The task is to find, among 15 crystals of four elements, one with a mean nearest-neighbour distance of 2.974 Å, within 0.050 Å. Candidates are calculated one by one with PET-OMat-S in UPET. Each candidate's mean atomic mass is already available. The table shows it:

| candidate | structure | mean atomic mass (u) |
|---|---|---|
| Al3Ga3Sb2N4 | Cm | 49.1 |
| AlGa3P2N2 | P3m1 | 40.8 |
| MnFeCo3Pd3 | R-3m | 75.9 |
| Mn2CoIrGe2 | P-6m2 | 84.4 |
| Sn4Te2SeS5 | Cm | 80.8 |
| Sn6TeSe2S3 | P2/m | 91.2 |
| CrAlFeSb | P2_1 | 64.1 |
| AlGa2As2N | Pm | 55.0 |
| TiTa2NbO8 | Pmmm | 52.6 |
| TaNb2VN4 | R3m | 59.2 |
| TiVCoSi2 | I-4m2 | 42.8 |
| Li6VBr2Cl6 | Fm-3m | 31.0 |
| Na4ZrCO6 | C2 | 24.3 |
| ScGeBiTe4 | Cccm | 119.6 |
| In2B2PN3 | P3m1 | 40.5 |

Earlier work on crystals of four elements links mean atomic mass to mean nearest-neighbour distance. A higher mean atomic mass mostly comes with a larger mean nearest-neighbour distance. The choice of candidates follows this. For the first candidate, AlGa3P2N2, the mean nearest-neighbour distance is 2.071 Å. This is too low. The next candidate should have a higher mean atomic mass. Sn6TeSe2S3, at 91.2 u, gives 2.968 Å. The result matches the target within the tolerance. The search ends with this crystal after two runs.